## Search over biaxial strain in the (001) plane for a wanted mean nearest-neighbour distance of KTaO3 (cubic perovskite)

The biaxial strain in the (001) plane at which the mean nearest-neighbour distance of KTaO3 (cubic perovskite) reaches 2.196 Å, within 0.002 Å, was determined by calculations with SevenNet-l3i5 in SevenNet. Only -2, -1, 0, +1 and +2 % are available as settings for these runs.

A first run was made at 0 % and gave 2.182 Å.

Because the result so far was too low and stretching a crystal usually moves its atoms apart, +2 % was chosen next. It gave 2.197 Å.

The tolerance is met by this value, so the search was concluded.